From 8 crystals of three elements, a crystal with a volume per atom of 17.50 Å³, within 0.30 Å³, was sought. Each candidate was calculated individually with AM05 in VASP 6.6.1.

Known values of the mean atomic mass for all candidates were as follows.

```
candidate              mean atomic mass (u)
InBO3 (R-3c)                          34.73
ScHfN2 (P4/mmm)                       62.87
ZnGa2Ni (P-3m1)                       65.88
PtIrSi2 (Pmc2_1)                     110.87
Nb3C2N (P6_322)                       52.79
MgCuSb (half-Heusler)                 69.87
GaInP2 (R-3m)                         61.62
LuYO3 (P3m1)                          62.37
```

Among crystals of three elements, earlier results showed that the volume per atom was mostly larger where the mean atomic mass was higher, and candidates were chosen accordingly.

For LuYO3, the first crystal calculated, the result was 12.75 Å³.

Since the value fell short of the target, the next candidate had a higher mean atomic mass. This was MgCuSb (69.87 u), which gave 19.56 Å³.

Fitting a straight line to the last two points gave a mean atomic mass of roughly 67.60 u for the target. The candidate nearest to this, ZnGa2Ni (65.88 u), gave 15.44 Å³.

The search ended without a match. From the results obtained and the rule that guided the search, the mean atomic mass of the wanted crystal was expected to lie between 65.88 u and 69.87 u, but none of the untried candidates fell in that range. The closest result was that of MgCuSb, at 19.56 Å³.